**Selecting a crystal from crystals that contain silicon by its maximum atomic spin moment**

Among 10 crystals that contain silicon, I look for one whose maximum atomic spin moment is 2.703 μB within 0.080 μB. Each candidate gets its own LAK calculation in VASP. For the structures, I used the result of a relaxation with PBE done before these runs.

For each candidate, the density of states near the Fermi level from earlier calculations is:

```
candidate    structure  DOS within 0.2 eV of the Fermi level (states/eV per atom)
MnSi             P2_13                                                      0.263
FeNi3Si2         P-3m1                                                      0.619
HfV2WSi4            Pm                                                      0.525
Y2NiSiO6        P4/mmm                                                      0.059
Mn3GaFe3Si         R3m                                                      0.547
Hf2CoPt3Si4      P-4m2                                                      0.406
Co4Si3Ge            Pm                                                      0.252
FeSi         rock salt                                                      0.843
FeSi          P6_3/mmc                                                      0.603
LaMnSi2           Cmcm                                                      0.444
```

The choice follows what earlier results show for crystals that contain silicon, namely that the maximum atomic spin moment tends to rise with the density of states near the Fermi level.

1. For Y2NiSiO6, the first candidate, the maximum atomic spin moment comes out as 1.675 μB.
2. Below the target. A crystal with a higher density of states near the Fermi level comes next, MnSi with 0.263 states/eV per atom, giving 2.365 μB.
3. Drawing a straight line through the last two points, I expect the target near a density of states near the Fermi level of 0.363 states/eV per atom. I take Hf2CoPt3Si4, at 0.406 states/eV per atom the nearest one left, and get 1.374 μB.
4. The rule of thumb fails for Hf2CoPt3Si4: its result is further from the target. So the density of states near the Fermi level does not settle it, and I keep searching. As the result falls short of the target, the next candidate should have a higher density of states near the Fermi level. FeNi3Si2, at 0.619 states/eV per atom, is chosen and yields 2.443 μB.
5. The result is below the target. Next is FeSi (rock salt), with a higher density of states near the Fermi level of 0.843 states/eV per atom, which gives 2.683 μB.

With this crystal the search is complete after five runs.